My goal was to find, among 12 crystals that contain lead, one whose maximum zone-centre phonon frequency without LO shift comes to 123.6 cm⁻¹ within 20.0 cm⁻¹. I ran MACE-MPA-0 calculations in MACE for one candidate at a time.

For each candidate, the volume per atom is known from calculations done before:

```
candidate	volume per atom (Å³)
Sr2TiPbO6 (I4/m)	13.7
TaFePb2O6 (I4/m)	13.3
ZrAl2PbO6 (R32)	10.9
CaZrHfPbO6 (F-43m)	14.4
Zr7Pb2O16 (R-3)	13.3
CeNi4Pb (Cmmm)	16.2
SnPb2TeSe2 (Immm)	31.1
ZnBePb2As4 (I-42m)	25.5
Ge4PbTe2Se3 (I4mm)	27.0
Ge7Pb (P3m1)	25.5
Pb2BiAsO6 (P4/mmm)	15.1
Na4PbO3 (Cc)	18.0
```

From what we already know about crystals that contain lead, a lower maximum zone-centre phonon frequency without LO shift usually comes with a larger volume per atom. That guided the next pick.

I started with Na4PbO3, whose maximum zone-centre phonon frequency without LO shift came out at 504.3 cm⁻¹. The result exceeded the target, and a candidate with a larger volume per atom was chosen, Ge4PbTe2Se3 at 27.0 Å³. This gave 199.1 cm⁻¹. From a linear estimate based on the last two results, the target should be near a volume per atom of 29.2 Å³. The closest remaining candidate is SnPb2TeSe2, at 31.1 Å³, which gave 120.9 cm⁻¹. That makes this the crystal I was after, matching 123.6 cm⁻¹ closely enough.